### Setting the volume per atom of Al3InO6 (R3) through control of share of Al replaced by Ga

The question addressed here is at which share of Al replaced by Ga the volume per atom of Al3InO6 (R3) equals 10.79 Å³ to within 0.05 Å³. Calculations with SevenNet-l3i5 in SevenNet 0.13.0 are used to answer it. The available runs are restricted to the settings 0, 33.3, 66.7 and 100 %.

Starting at 33.3 %, the calculation returns 10.01 Å³. As the value is too low and its dependence on the setting is not yet known, the next run is placed at 100 %. It gives 10.81 Å³. This lies within the tolerance, and the search is complete after two runs.